This entry searches 14 crystals of space group Pm that contain carbon for a density of states near the Fermi level of 0.138 states/eV per atom within 0.010 states/eV per atom, calculating one candidate at a time by PBE in GPAW 26.7.0.

For every candidate I already have the mean atomic mass, as the following table shows.

```
candidate,mean atomic mass (u)
Si5C3,22
Si3Ge4C,48
Si3Sn2C3,45
Ge2Sn5C,94
SiC,20
Ge2Pb5C,149
GeC,42
Ti4Ge3C,53
Ta4Ge3C,119
Ge6SnC,71
Ti4B3C,29
Si7C,26
Ge3Sn4C,88
HfTa2NbV2C4,78
```

In earlier results for crystals of space group Pm that contain carbon, crystals with a higher mean atomic mass mostly had a higher density of states near the Fermi level. I rely on this when picking the next candidate.

For Ge6SnC, the first candidate, the result is 0.195 states/eV per atom. Since the result lies above the target, I choose a candidate with a lower mean atomic mass. It is Si3Ge4C (48 u), and the result is 0.148 states/eV per atom. With this result the crystal matches the target, and I stop.